**Following the lattice parameter b of Tl3AsSe2S (Cm) as the pressure changes, up to the target value**

Using PBEsol in VASP, we look for the pressure that brings the lattice parameter b of Tl3AsSe2S (Cm) to 9.2609 Å, within 0.0300 Å. Keep in mind, though, that runs are possible at 0, 2, 4 and 8 GPa and nowhere in between.

Beginning at 0 GPa, the result is 9.6270 Å. The value so far is too high, and since pressure usually shortens the lattice parameters, the next setting to try is 4 GPa, which gives 9.2454 Å.

So we have hit the target of 9.2609 Å within the tolerance, and it took two runs in total. Interpolated between the runs, the setting for exactly 9.2609 Å would be about 3.84 GPa.